**Candidates from crystals that contain boron for a required effective hole mass**

Aim: among 11 crystals that contain boron, find one with an effective hole mass of 0.548 mₑ (tolerance 0.040 mₑ). Each candidate is calculated in turn with r2SCAN+D3(BJ), using VASP 6.6.1. Table of minimum direct gaps for the candidates, taken from earlier calculations:

```
candidate          minimum direct gap (eV)
B2PN (Pmc2_1)                        1.209
GaB5N6 (P-62m)                       4.465
AlB7As8 (Pmm2)                       0.727
B2PN (P-6m2)                         0.575
GaB4As2N3 (Cm)                       1.772
InB5P3N3 (Amm2)                      0.692
BAs (zinc blende)                    3.453
InB6N7 (Fmm2)                        3.886
AlB4P2N3 (Cm)                        1.958
GaB3PN3 (P3m1)                       0.778
AlB6N7 (Fmm2)                        4.237
```

For crystals that contain boron, a larger minimum direct gap has mostly gone with a larger effective hole mass in earlier results. This guides the choice here. Began with InB6N7 and got 1.179 mₑ. Since the last result is too high, tried B2PN (Pmc2_1) (a smaller minimum direct gap, 1.209 eV) and got 0.297 mₑ. From a linear estimate the target should lie at a minimum direct gap of about 1.971 eV. The nearest candidate still untried is AlB4P2N3, at 1.958 eV, which gives 0.528 mₑ. This crystal meets the target of 0.548 mₑ. Search ended after three runs.